So here's the problem: for GeSnO4 (P2_1/c), what biaxial strain in the (001) plane gives a maximum zone-centre phonon frequency without LO shift of 851.1 cm⁻¹, to within 2.0 cm⁻¹? We'll work it out with rigid-ion Morse calculations in LAMMPS. We can only run the calculation at a fixed set of settings, namely -1.6, -0.8, 0, +0.8 and +1.6 %.

At 0 %, the first calculation comes out at 858.0 cm⁻¹. We're above the target, and from one run we can't see which way to go. The next run, at -0.8 %, gives 874.4 cm⁻¹. That step went the wrong way, so we go to the other side, to +0.8 %. It gives 847.3 cm⁻¹. Between 0 % and +0.8 % there is no other setting to try, and the target of 851.1 cm⁻¹ lies between their results. Neither is within the tolerance. The best we have is +0.8 %, with 847.3 cm⁻¹. A straight-line interpolation suggests the target would sit near +0.52 %.